Task: determine the shear strain between [100] and [010] for which the minimum optical phonon frequency of AuPd2 (Immm) equals 99 cm⁻¹ to within 1 cm⁻¹, using PET-MAD-S 1.6 calculations in UPET. Restrict the search to 0, +2.25, +4.5 and +6.75 %, since these are the only settings at which runs can be carried out.

Run 1 at 0 %: 104 cm⁻¹. The first run, at the outermost setting, gave a value that is too high. With that, the search can only move in one direction. Next comes +2.25 %, with a result of 103 cm⁻¹. Since the last step did not go far enough, +4.5 % is tried next, giving 99 cm⁻¹. This falls within the tolerance, which ends the search.